**Adjusting the strain along [001] under uniaxial stress until Ti7CoCu8 (Pmm2) has the required uniaxial stress**

Which strain along [001] under uniaxial stress puts the uniaxial stress of Ti7CoCu8 (Pmm2) at 0.45 GPa, within 0.08 GPa? Calculations with EAM in LAMMPS settle it. Runs are only available at -3, -1.5, +1.5 and +3 %.

Starting at -1.5 %: -0.45 GPa. Since more stretching needs more tensile stress and the value so far is too low, +3 % is the next setting to try. It gives 0.80 GPa. Drawing a straight line through the last two results gives about +1.7 %. At +1.5 %, the closest setting, the result is 0.43 GPa. That meets the target of 0.45 GPa within the tolerance, so no further runs are needed.